The density of crystals that contain tantalum and the choice of one crystal to match a target

We searched among 10 crystals that contain tantalum for one with a density of 6.6 g/cm³, within 0.1 g/cm³, calculating the density of one candidate at a time with SevenNet-l3i5+D3(BJ) in SevenNet 0.13.0.

The known mean atomic mass of each candidate is given below.

| candidate | mean atomic mass (u) |
|---|---|
| NaLiTa2O6 (P4/mmm) | 48.8 |
| RbLiTaNbO6 (R3m) | 46.2 |
| TaAlPb2O6 (P4/mmm) | 71.8 |
| ScZr2TaO8 (I-4) | 44.7 |
| ScTaO4 (P2/c) | 48.3 |
| ScTa2AlO8 (P2) | 46.8 |
| Ba5Ta2Nb2O15 (P-3m1) | 61.4 |
| LaTaPb2O6 (C2/m) | 83.0 |
| Rb2KTa3B2O12 (Amm2) | 48.3 |
| Na2TaNbO6 (Fm-3m) | 41.6 |

Among crystals that contain tantalum, earlier results showed that the density was mostly higher where the mean atomic mass was higher. The search followed this trend.

1. A first run was made for LaTaPb2O6, giving 8.9 g/cm³.
2. Since the last result was too high, a candidate with a lower mean atomic mass was taken. For Ba5Ta2Nb2O15 (61.4 u), 7.0 g/cm³ was obtained.
3. The last value exceeded the target, so NaLiTa2O6, with its lower mean atomic mass of 48.8 u, was calculated next, giving 6.5 g/cm³.

With the value inside the tolerance around the target of 6.6 g/cm³, this crystal was the answer, found after three runs.